Target lattice parameter a for WMo (CsCl type): a search over share of Mo replaced by Pb

Question: what share of Mo replaced by Pb gives WMo (CsCl type) a lattice parameter a of 3.161 Å, within 0.003 Å? The runs below use r2SCAN as implemented in the unnamed plane-wave code. The settings I can compute are limited to 0, 6.25, 12.5 and 25 %.

I start at 25 % and obtain 3.211 Å. My first run used the setting at one end of the range, and its result came out too high. That leaves only settings on one side, so I ran 6.25 % next, which gives 3.173 Å. From a straight line through the last two points, the target lies at roughly 0.3 %. I use 0 % and get 3.159 Å. This result lies within the tolerance of the target, and I stop after three runs.